**Identifying a crystal with a required surface energy among films with (11-20) faces**

Which of 11 films with (11-20) faces has a surface energy of 0.22 J/m² within 0.05 J/m²? To answer this, candidates were calculated one after another using PBEsol as implemented in GPAW. Earlier calculations provide the mean nearest-neighbour distance for every candidate. These values are collected in the following table.

| candidate | crystal structure | film | mean nearest-neighbour distance (Å) |
|---|---|---|---|
| Cd2AsBr(11-20) | P3m1 | 6.7 Å | 2.58 |
| GaAlAs2(11-20) | R3m | 8.0 Å | 2.45 |
| Zn2BeS3(11-20) | P3m1 | 3.7 Å | 2.13 |
| CuCl(11-20) | wurtzite | 5.6 Å | 2.23 |
| ZnSiN2(11-20) | R-3m | 4.2 Å | 1.93 |
| Al2CO(11-20) | P-6m2 | 5.2 Å | 1.94 |
| TaInSe2(11-20) | P-6m2 | 5.1 Å | 2.64 |
| CaBe2As2(11-20) | P-3m1 | 5.8 Å | 2.36 |
| B2SbAs(11-20) | R3m | 7.1 Å | 2.08 |
| Ga2SbAs(11-20) | R3m | 6.3 Å | 2.51 |
| Cd2TeS(11-20) | R3m | 4.4 Å | 2.52 |

Previous results for films with (11-20) faces show a general tendency for the surface energy to be lower when the mean nearest-neighbour distance is larger, and candidates were chosen with this in mind.

We began with CaBe2As2(11-20), obtaining a surface energy of 0.82 J/m². This is too high, so a crystal with a larger mean nearest-neighbour distance was chosen next: Cd2AsBr(11-20), with a mean nearest-neighbour distance of 2.58 Å. It gives 0.21 J/m². This crystal is therefore the one sought, and the search ends here.